Finding the biaxial strain in the plane normal to [001] that gives Ge (diamond) a target energy above the undeformed crystal

At which biaxial strain in the plane normal to [001] does the energy above the undeformed crystal of Ge (diamond) come to 2.0 meV/atom, within 0.5 meV/atom? Calculations with PBE in the unnamed code answer the question. For this question, the data set offers runs at +1.04, +1.53, +2.44 and +2.58 % and nowhere else.

A first run at +1.53 % returns 3.8 meV/atom.

The current value is too high, and the energy rises as the crystal is deformed further. The search therefore continues with +1.04 %, where it finds 1.8 meV/atom.

The target, 2.0 meV/atom, is reached within the tolerance, and the search stops.